Search among crystals of three elements for a target band gap

A band gap of 1.837 eV, within 0.300 eV, is looked for among 17 crystals of three elements. Candidates are calculated singly with PBE0 in the unnamed code. Prior to these calculations, the structures were relaxed with r2SCAN.

The table below gives the known mean atomic mass of every candidate.

```
candidate        mean atomic mass (u)
LuAlO3 (R-3c)                      50
GaInP2 (P3m1)                      62
NaNbO3 (R-3)                       33
KSbO3 (R-3)                        42
Zr3HfO8 (Pmmm)                     48
W2MoO9 (Cmmm)                      51
MgPbS2 (I4/mcm)                    74
GaAlN2 (P-4m2)                     31
CsFeS2 (Immm)                      63
Zr3SiO8 (Pmmm)                     36
CdPbS2 (I4/mcm)                    96
Si3GeO8 (P3)                       24
HfTi3O8 (P-42m)                    38
YPO4 (I4_1/amd)                    31
In5Sb2P3 (R3m)                     91
Hf3TiO8 (P-43m)                    59
ZrSO (P4/nmm)                      46
```

Among crystals of three elements, a higher mean atomic mass has mostly been found together with a smaller band gap in earlier results. The choice of the next candidate was guided by this.

For GaAlN2, the first candidate, a band gap of 4.776 eV is calculated.

Since the value is too high, a higher mean atomic mass is looked for. W2MoO9 (51 u) is chosen and gives 1.979 eV.

1.979 eV is calculated for W2MoO9, so the target is met.